This entry follows a search among 12 crystals of space group P6/mmm that contain boron for a transverse speed of sound of 3.28 km/s, to within 0.10 km/s. Each candidate was calculated in turn with MACE-MPA-0 in MACE 0.3.16.

For each candidate the mean atomic mass is already known. It is listed here.

\begin{tabular}{lr}
\hline
candidate & mean atomic mass (u) \\
\hline
MgB2 & 15.3 \\
YSc3B8 & 25.9 \\
HfB2 & 66.7 \\
WB2 & 68.5 \\
TaB2 & 67.5 \\
YZrCo6B4 & 48.1 \\
MnB2 & 25.5 \\
Y3ScB8 & 33.2 \\
LaYRu6B4 & 73.1 \\
HoB2 & 62.2 \\
AlB2 & 16.2 \\
LaNi3B2 & 56.1 \\
\hline
\end{tabular}

Within crystals of space group P6/mmm that contain boron, the mean atomic mass and the transverse speed of sound have mostly moved in opposite directions in earlier results: a higher mean atomic mass, a lower transverse speed of sound. That helps decide where to look.

Starting with AlB2, the calculated transverse speed of sound is 4.70 km/s.

Above the target, so the search turns to a higher mean atomic mass. For YZrCo6B4, with a mean atomic mass of 48.1 u, the result is 3.94 km/s.

That is too high, so a crystal with a higher mean atomic mass comes next: HoB2, with a mean atomic mass of 62.2 u. It gives 4.13 km/s.

The result for HoB2 moved away from the target, against the rule of thumb, so the mean atomic mass is not all that matters. The search continues. Since the value is too high, the next candidate should have a higher mean atomic mass. That is LaYRu6B4, at 73.1 u, and it yields 2.75 km/s.

The last two results, joined by a straight line, suggest a mean atomic mass of about 68.9 u. The nearest candidate still available is WB2 at 68.5 u. It gives 3.28 km/s.

The search is finished: this is the crystal that was sought, found after five runs.